We wish to determine the pressure for which AlGa6SbAs6 (Cm) has a lattice parameter a of 13.3309 Å, allowing a tolerance of 0.0100 Å. Each trial is a calculation with LDA, carried out in SIESTA. The admissible settings for a run are 0, 1, 2 and 4 GPa. No other values can be treated.

A first calculation at 0 GPa gives a value of 13.3869 Å.

We know from physics that pressure usually shortens the lattice parameters. With the present value too high, the appropriate next setting is 1 GPa, and the calculation there gives 13.3247 Å. This lies within the tolerance of the target, and the search ends here after two runs.